The task is to find the biaxial strain in the (001) plane at which the band gap of Si2GeO6 (C2) reaches 6.46 eV, within 0.01 eV. This is answered by calculations with HSE06@PBE in GPAW. The crystal structures had been relaxed with PBEsol before these calculations. Only the settings 0, +0.75, +1.5 and +2.25 % are available for the runs.

The first run, at 0 %, gives 6.48 eV. The first run, at the extreme setting, gave a value that was too high, which leaves only one direction open. The run at +0.75 % comes next and yields 6.46 eV. The result agrees with the target of 6.46 eV within the tolerance, so the search is complete after two runs.